**Tuning the Fermi velocity of V (bcc) by pressure**

The question is at which pressure the Fermi velocity of V (bcc) reaches 4.121 ×10⁵ m/s, within 0.007 ×10⁵ m/s. It is answered by calculations with PBEsol in VASP 6.6.1. At settings other than 0, 1.5, 3 and 6 GPa, no runs could be done.

The search begins at 0 GPa, where the result is 4.091 ×10⁵ m/s. At the outermost setting the first result falls short of the target. The remaining candidates all lie on one side of it, so 1.5 GPa follows, with the result 4.125 ×10⁵ m/s. This lies within the tolerance, and the search ends after two runs.